# Setting the volume per atom of Si2Ge4SnPb (Fmm2) through the choice of biaxial strain in the (001) plane

Calculations with LDA in CP2K 2026.2 determine at which biaxial strain in the (001) plane the volume per atom of Si2Ge4SnPb (Fmm2) reaches 23.327 Å³ within 0.070 Å³. Computations were restricted to -4.5, -3, -1.5 and 0 %.

The first run, at 0 %, gives 24.199 Å³.

The result is too high. It is known that stretching a crystal usually gives it more volume, which points to −1.5 %. The run at −1.5 % gives 23.755 Å³.

A linear estimate from the last two runs puts the target at about −2.9 %. The nearest setting available is −3 %, which gives 23.305 Å³.

This lies within tolerance, so the search stops after three runs.